## Band gap of Ge3SnSe4 (Pm) as a function of biaxial strain in the (001) plane

Which biaxial strain in the (001) plane gives Ge3SnSe4 (Pm) a band gap of 0.50 eV, within 0.04 eV? This is found by calculation, with LDA in GPAW 26.7.0. Relaxation of the structures was done first, with rev-vdW-DF2. Runs are possible only at -3, -1.5, 0, +1.5 and +3 %.

Starting at +3 %, the value comes out at 0.74 eV. The first run used the setting at one end of the range, and its value was too high. Only settings on one side remain, so +1.5 % is next. It gives 0.70 eV. That moved towards the target without reaching it, so the next run goes further, to −1.5 %. It gives 0.22 eV. A straight line through the last two runs reaches the target at about +0.3 %. The nearest available setting, 0 %, gives 0.53 eV. That is within the tolerance, so the search ends here.

Table of runs, in order of calculation.

```
strain (%)  band gap (eV)
3                    0.74
1.5                  0.70
−1.5                 0.22
0                    0.53
```